Using PBE in GPAW, we calculate the maximum gap near the Fermi level of 10 point defects in crystals that contain hafnium one at a time until we find one at 2.2 eV, within 0.1 eV.

Below are the values of distance to the site's neighbours for all candidates, as obtained in earlier calculations.

| candidate | crystal structure | defect | mean distance to neighbours (Å) |
|---|---|---|---|
| HfGeSn2O8 | Immm | In-doped, cell of 24 atoms | 2.1563 |
| HfTi3O8 | Cmmm | V-doped, cell of 24 atoms | 1.9582 |
| HfAl2CdO6 | P-3m1 | Ag-doped, cell of 40 atoms | 2.3381 |
| HfZnF6 | Fm-3m | Al-doped, cell of 32 atoms | 1.8603 |
| HfSiC2 | P3m1 | Al-doped, cell of 32 atoms | 2.0883 |
| Ba2ZrHfO6 | P4/mmm | Ta-doped, cell of 40 atoms | 2.0432 |
| HfGeO4 | P6_3mc | Bi-doped, cell of 36 atoms | 2.0903 |
| Hf2SnSe3S3 | – | Te-doped, sheet, cell of 27 atoms | 2.9189 |
| ZrHfS4 | – | 16.7% Ta, sheet | 2.4808 |
| HfSnO4 | Cmmm | W-doped, +1.6% biaxial strain in the (100) plane, cell of 24 atoms | 2.0019 |

We let earlier results guide the search. For point defects in crystals that contain hafnium, those with a larger distance to the site's neighbours have mostly shown a smaller maximum gap near the Fermi level. The first candidate is Te-doped Hf2SnSe3S3, and its maximum gap near the Fermi level comes out as 0.3 eV. Too low. We therefore moved to a smaller distance to the site's neighbours and took Ag-doped HfAl2CdO6, with 2.3381 Å. It yields 0.8 eV. That is too low, so the next candidate should have a smaller distance to the site's neighbours. We chose Al-doped HfSiC2, whose distance to the site's neighbours is 2.0883 Å, and it gives 1.0 eV. Since the value is too low, we picked Al-doped HfZnF6, which has a smaller distance to the site's neighbours of 1.8603 Å. The result is 6.0 eV. The last two results define a straight line that reaches the target at a distance to the site's neighbours of about 2.0336 Å. Among those left, Ta-doped Ba2ZrHfO6 is closest (2.0432 Å), and its result is 3.2 eV. The search has ended without a match. Taken together, the results so far and the rule that guided the search place the wanted crystal at distance to the site's neighbours between 2.0432 Å and 2.0883 Å, but none of the untried candidates falls in that range. The nearest result came from Ta-doped Ba2ZrHfO6, at 3.2 eV.